**The longitudinal speed of sound of crystals of space group P4/mmm: a targeted screening**

The task is to find, among 13 crystals of space group P4/mmm, a crystal with a longitudinal speed of sound of 5.830 km/s to within 0.100 km/s. Each candidate is calculated in turn with SevenNet-0 in SevenNet. Earlier calculations provide the mean nearest-neighbour distance for every candidate, as summarised below.

| candidate | mean nearest-neighbour distance (Å) |
|---|---|
| ZrTi2NbN4 | 2.168 |
| TaAl | 2.859 |
| AlRu2Mo | 2.647 |
| NbAlRu2 | 2.670 |
| Fe2Rh2N | 2.097 |
| BaHf2SnO6 | 2.254 |
| KSrTi2O6 | 2.136 |
| TiAl | 2.829 |
| ZrTiC2 | 2.272 |
| LaAl2BiO6 | 2.052 |
| GePb3Se4 | 2.980 |
| NbW3 | 2.782 |
| Ca6GeSnO2 | 2.589 |

Earlier results for crystals of space group P4/mmm show that those with a larger mean nearest-neighbour distance mostly have a lower longitudinal speed of sound, and this guided the choice of candidates.

We begin with GePb3Se4, which gives 3.185 km/s.

To raise the result, we choose a crystal with a smaller mean nearest-neighbour distance, ZrTiC2 at 2.272 Å, which gives 8.986 km/s.

A linear estimate from the last two results places the target near a mean nearest-neighbour distance of 2.657 Å, so we take AlRu2Mo, the closest remaining candidate at 2.647 Å, which yields 5.763 km/s.

This crystal therefore meets the target of 5.830 km/s, which completes the search after three runs.